At which strain along [010] under uniaxial stress does the volume per atom of K2BaSi4 (Ima2) come to 31.02 Å³, within 0.01 Å³? The question is addressed by calculations with PBE, carried out in the unnamed code. Runs can be carried out at 0, +0.8, +1.6 and +2.4 %, and at no other settings.

A first calculation is made at 0 % and gives 30.87 Å³. As the result is too low and stretching a crystal usually gives it more volume, the search moves to +0.8 %. That run gives 30.94 Å³. According to a linear estimate from the last two runs, the target lies at about +1.71 %. A run at the nearest available setting, +1.6 %, gives 31.02 Å³. Since the target of 31.02 Å³ is met within the tolerance, the search stops here.

Listed in the table that follows are all of the runs discussed above, from first to last.

| strain (%) | volume per atom (Å³) |
|---|---|
| 0 | 30.87 |
| 0.8 | 30.94 |
| 1.6 | 31.02 |